At which strain along [1-100] under uniaxial stress does the minimum direct gap of GaSe (P-6m2) reach 1.628 eV? A deviation of 0.020 eV is allowed. The runs use SCAN in GPAW 26.7.0. The crystal structures were relaxed beforehand with HSE06+D3. The settings at which a calculation may be performed are restricted to -3.6, -2.4, -1.2 and 0 %.

A first calculation at 0 % gives 1.394 eV. An end setting was tried first, and the value was too low. The remaining settings all lie on one side of it. Next comes -1.2 %, which gives 1.513 eV. Draw a straight line through the last two results. It meets the target near -2.4 %. The closest setting is -2.4 %, which gives 1.626 eV. The value is close enough to the target. No further runs are needed.